### Selecting from crystals of space group P2/m by their formation energies

The search concerns 14 crystals of space group P2/m, and the goal is a formation energy of −0.2803 eV/atom, within 0.0300 eV/atom. With PBE+D3(BJ) in GPAW 26.7.0, the candidates are calculated one at a time.

As a starting point, the mean nearest-neighbour distance of each candidate is taken from earlier calculations and shown in the table.

```
candidate   mean nearest-neighbour distance (Å)
HfTaSe4                                  2.6137
HfNbSe4                                  2.6162
MgAlSe2I                                 2.5954
ZrHfS4                                   2.5428
NbAlBi2Cl2                               2.6648
HfVSe4                                   2.5516
Bi4Te3Se3                                2.9674
VBiTe4                                   2.7536
PtSnTe4                                  2.7690
ZrSnTe2Se2                               2.7868
GeSn3Se8                                 2.6683
GaCuCl4                                  2.4023
NbSnTe2Se2                               2.6831
TaSnSe2S2                                2.5529
```

For crystals of space group P2/m, earlier results link a larger mean nearest-neighbour distance to a higher formation energy in most cases. The choice of the next candidate follows this rule. We begin with HfNbSe4, which gives −1.0489 eV/atom. Since the value falls short of the target, the search moves to ZrSnTe2Se2, whose mean nearest-neighbour distance of 2.7868 Å is larger. Its result is −0.6291 eV/atom. The linear estimate from the last two results is a mean nearest-neighbour distance of about 2.9285 Å. Closest to this among those left is Bi4Te3Se3 at 2.9674 Å, giving −0.3015 eV/atom. This crystal is the one sought, and the search ends after three runs.